Runs with LDA in CP2K are used to find the biaxial strain in the (0001) plane that brings the band gap of MoS2 (P6_3/mmc) to 0.639 eV, within 0.006 eV. Calculations are available only at -2, -1, 0, +1 and +2 %.

The first run, at 0 %, gives 0.691 eV. Too high, but a single run gives no direction. A second run at +1 % gives 0.671 eV. A straight line through the last two runs reaches the target at about +2.6 %. The nearest available setting, +2 %, gives 0.635 eV. This meets the target of 0.639 eV within the tolerance after three runs.